Finding a crystal with a chosen maximum zone-centre phonon frequency without LO shift among crystals that contain magnesium

There are 12 crystals that contain magnesium to choose from. We want one whose maximum zone-centre phonon frequency without LO shift is 266.33 cm⁻¹, within 30.00 cm⁻¹, and we calculate one candidate at a time with PBEsol in the unnamed code.

We start from what is known. The following table lists the mean atomic mass of each candidate.

| candidate | structure | mean atomic mass (u) |
|---|---|---|
| MgPd2Pt5 | I4/mmm | 151.6 |
| MgSiN2 | R-3m | 20.1 |
| MgAgSn | half-Heusler | 83.6 |
| Mg4ZnO5 | Immm | 24.3 |
| Mg2ZrHfO6 | Fm-3m | 41.4 |
| Mg2Cd2TeS3 | R3m | 62.2 |
| MgCdSi2P4 | I-4 | 39.6 |
| Mg4ClF7 | Pm | 22.1 |
| LaMg2TaO6 | C2/m | 46.4 |
| MgHfIn2O6 | P-3m1 | 52.8 |
| MgCuH3F | Amm2 | 18.3 |
| Mg4Bi2O | I4/mmm | 75.9 |

In earlier results for crystals that contain magnesium, crystals with a higher mean atomic mass mostly show a lower maximum zone-centre phonon frequency without LO shift. The choice of candidate follows this trend. We start the search with MgSiN2 and obtain 763.78 cm⁻¹. That is too high, so next we pick a crystal with a higher mean atomic mass: MgAgSn, at 83.6 u. It gives 197.22 cm⁻¹. A straight line through the last two results puts the target at a mean atomic mass of about 75.9 u. Of the crystals left, Mg4Bi2O comes nearest, with 75.9 u. It gives 340.41 cm⁻¹. No crystal turned up this time. Taken together, the results and the search rule point to a mean atomic mass between 75.9 u and 83.6 u. Yet every candidate still untried lies outside that interval. So the search closes here, and the best result remains that of MgAgSn, with 197.22 cm⁻¹.